This section looks for the biaxial strain in the (001) plane at which TiSi (Cmmm) has a density of 4.223 g/cm³. A deviation of 0.010 g/cm³ is allowed. The calculations use r2SCAN in the unnamed plane-wave code. Results can be computed for -1.5, 0, +1.5 and +3 %, but not for any other setting.

The first calculation is at 0 %. The result is 4.387 g/cm³. So far the result is too high. Since stretching a crystal usually lowers its density, the next setting should be +1.5 %. The run with +1.5 % gives 4.304 g/cm³. A straight line through the last two runs reaches the target at about +3.0 %. The nearest available setting is +3 %. It gives 4.228 g/cm³. The target of 4.223 g/cm³ is met within the tolerance. The search took three runs.